We search 10 crystals that contain antimony for a longitudinal speed of sound of 3.4 km/s, allowing 0.1 km/s. The candidates are calculated one after another with SevenNet-0, using SevenNet 0.13.0.

The mean atomic mass of every candidate is already known and is listed below.

```
candidate      structure  mean atomic mass (u)
Al2Ga3Sb2As3       I-4m2                    73
Sn2Sb2O7           Fd-3m                    54
GaIn6Sb7             R3m                   115
Ta3Sb              Pm-3n                   166
Ga2InSb3              Cm                   103
NiCuPdSb            Pmmm                    88
ScPb2SbO6          Fm-3m                    68
ZnSnSbAs      I2_12_12_1                    95
In3SbAsN            P3m1                    93
BaSbO3               R-3                    61
```

Among crystals that contain antimony, a higher mean atomic mass mostly goes with a lower longitudinal speed of sound, according to earlier results. We use this to choose the next candidate.

Our first choice is Sn2Sb2O7, and its longitudinal speed of sound is 6.2 km/s. To bring the value down, we pick a crystal whose mean atomic mass is higher: GaIn6Sb7, at 115 u. The result is 3.2 km/s. From a straight line through the two latest results, we expect the target near a mean atomic mass of 111 u. The nearest remaining candidate is Ga2InSb3, with 103 u, which gives 3.2 km/s. To bring the value up, we pick a crystal whose mean atomic mass is lower: ZnSnSbAs, at 95 u. The result is 3.4 km/s. This is the crystal we were looking for, so the search ends here.